This section seeks, among 11 crystals of space group R-3m, a crystal whose c-axis phonon-limited hole mobility at 300 K equals 136.4 cm²/(V s) to within 20.0 cm²/(V s), with each candidate calculated in turn using PBEsol as implemented in Quantum ESPRESSO. Mobilities combine HSE06 bands (VASP) with GGA electron–phonon couplings (Quantum ESPRESSO).

The effective hole mass of each candidate, known from earlier calculations, is listed in the following table.

| candidate | hole mass (mₑ) |
|---|---|
| YTlS2 | 0.31 |
| YScAl2N4 | 0.46 |
| Al4C3 | 0.72 |
| NaSbN2 | 1.74 |
| MgPbSe2 | 0.25 |
| LiScS2 | 0.49 |
| ScAl2GaN4 | 0.70 |
| CdGeN2 | 0.59 |
| Y2ScGaN4 | 0.55 |
| ScAlN2 | 0.48 |
| ScAl2InN4 | 0.69 |

For crystals of space group R-3m, earlier results indicate that a larger effective hole mass mostly comes with a lower c-axis phonon-limited hole mobility at 300 K. This relation is used to direct the search. Starting with LiScS2, the calculation gives a c-axis phonon-limited hole mobility at 300 K of 17.6 cm²/(V s). The result lies below the target, so the next candidate should have a smaller effective hole mass. This is MgPbSe2, whose effective hole mass is 0.25 mₑ, and it yields 229.3 cm²/(V s). The last two results, joined by a straight line, point to an effective hole mass of about 0.36 mₑ. The search therefore continues with YTlS2, whose effective hole mass of 0.31 mₑ is the closest among those left, and obtains 144.2 cm²/(V s). It follows that this is the crystal being looked for, found after three runs.